I want to find which of the 10 crystals of space group P3m1 reaches a minimum direct gap of 0.80 eV, within 0.04 eV. To answer this I calculate one candidate at a time with optB88-vdW in SIESTA. I collected the volume per atom of the candidates from earlier calculations in the following table.

```
candidate   volume per atom (Å³)
Ga3InSeS3                   24.6
AlGaInN3                    12.9
Ga2In2Se3S                  27.6
YScAlN3                     11.6
WMoTe2S2                    22.3
AlGa2P3                     21.3
Pb2SbAsTe5                  33.7
InAlN2                      13.5
Ga3InSe2S2                  25.5
Al2InN3                     12.5
```

Earlier results for crystals of space group P3m1 show that those with a larger volume per atom mostly have a smaller minimum direct gap. This relation guides the choice among the candidates. I began with InAlN2. Its minimum direct gap comes out as 0.65 eV. That is too low, so the next candidate should have a smaller volume per atom. I chose Al2InN3, whose volume per atom is 12.5 Å³. It gives 1.25 eV. The value lies above the target, which points to a larger volume per atom. The next candidate is AlGaInN3, with 12.9 Å³, and it yields 0.79 eV. That is within tolerance of the target, so this is the crystal the search was for.